A volume per atom of 44.7 Å³, to within 1.0 Å³, is sought among 9 crystals that contain barium. Each candidate in turn is calculated with PBE in VASP. Known values of mean atomic mass for the candidates are as follows.

```
candidate	mean atomic mass (u)
BaO3 (Cmmm)	46
BaH2 (CdI2 type)	46
BaBe5H10 (Pm)	12
Ba3Mo (Cu3Au type)	127
Ba2Al (antifluorite)	101
BaY3Si (P-6m2)	86
Ba3SbS2 (P4/mmm)	100
BaHgI4 (P2/m)	141
BaCaP3 (P6_3/mmc)	54
```

Among crystals that contain barium, a higher mean atomic mass has mostly gone with a larger volume per atom in earlier results, and the choice of candidates is guided by this. First, Ba2Al is calculated, giving a volume per atom of 48.6 Å³. Since the result exceeds the target, BaY3Si is chosen next for its lower mean atomic mass of 86 u. Its value is 35.0 Å³. A linear estimate from the last two results places the target at a mean atomic mass of about 97 u. The nearest remaining candidate is Ba3SbS2, at 100 u, which yields 44.5 Å³. The search therefore ends here, after three runs, with this crystal as the answer.